In this exercise we ask at which strain along [110] under uniaxial stress the volume per atom of BaNbO3 (cubic perovskite) reaches 14.35 Å³, within 0.01 Å³. We answer it with CHGNet 0.3.0 calculations in the chgnet package. Keep in mind that results can be obtained for -0.75, 0, +0.75 and +1.5 % only, so those are the settings we can check.

Run one is at 0 % and yields 14.32 Å³. The current value is too low, and stretching a crystal usually gives it more volume. Both together point to +1.5 % as the next setting. Running it gives 14.38 Å³. The last two runs define a straight line that meets the target at around +0.75 %. At +0.75 %, the closest setting, we get 14.35 Å³. The run at +0.75 % gives 14.35 Å³, which meets the target of 14.35 Å³. In all, the search needed three runs.